Calculations with PBE0 in PySCF were run one candidate at a time to find which of 12 crystals that contain silicon had a minimum direct gap of 2.15 eV, within 0.20 eV. Structural relaxation had been carried out earlier with PBEsol, and the relaxed structures were used as given. Before the search, the mean atomic mass of every candidate was already known. The values are listed here.

<table>
<tr><th>candidate</th><th>structure</th><th>mean atomic mass (u)</th></tr>
<tr><td>Si3PbC4</td><td>Pmm2</td><td>42.4</td></tr>
<tr><td>SnSiO4</td><td>Cmmm</td><td>35.1</td></tr>
<tr><td>SiSn</td><td>Pmma</td><td>73.4</td></tr>
<tr><td>ZrSiO4</td><td>Cmmm</td><td>30.6</td></tr>
<tr><td>SiCO4</td><td>F-43m</td><td>17.3</td></tr>
<tr><td>Si5Ge3</td><td>Cm</td><td>44.8</td></tr>
<tr><td>Si5Ge3</td><td>P3m1</td><td>44.8</td></tr>
<tr><td>Si5Ge</td><td>P3m1</td><td>35.5</td></tr>
<tr><td>SiC</td><td>wurtzite</td><td>20.0</td></tr>
<tr><td>TiSiO4</td><td>F-43m</td><td>23.3</td></tr>
<tr><td>Si6GeSn</td><td>P-42m</td><td>45.0</td></tr>
<tr><td>SiGe</td><td>I-4m2</td><td>50.4</td></tr>
</table>

Previous results for crystals that contain silicon pointed to a smaller minimum direct gap in those with a higher mean atomic mass, and this served as the guide for the search.

Si3PbC4 was taken first, and its minimum direct gap came out at 2.62 eV.

Because the last result was too high, Si6GeSn, with a higher mean atomic mass of 45.0 u, was calculated next and gave 1.44 eV.

The result was below the target, and we moved to a lower mean atomic mass with Si5Ge3 (Cm) (44.8 u), which gave 2.22 eV.

This was the crystal we had been looking for, and the search ended there.